# Search for the strain along a shortest lattice vector under uniaxial stress that gives GeSnSe2S2 (single layer) a target band gap

At which strain along a shortest lattice vector under uniaxial stress does GeSnSe2S2 (single layer) have a band gap of 1.046 eV? A deviation of up to 0.020 eV is accepted. The search uses GLLB-SC calculations run in GPAW. The geometries come from a prior relaxation with r2SCAN. The set of accessible settings is limited to -2.4, -1.2, 0, +1.2 and +2.4 %.

The search starts at 0 %. The result is 0.976 eV. The value falls short of the target. One result does not fix the direction. A second run at -2.4 % yields 0.605 eV. The last step went the wrong way. The next run is at +2.4 %, on the other side. It gives 1.087 eV. Between 0 % and +2.4 % the result crosses the target. The run at +1.2 % falls in this interval. It yields 1.040 eV. The target of 1.046 eV is met within the tolerance. The search stops here. Interpolation between the runs places the exact value of 1.046 eV at about +1.35 %.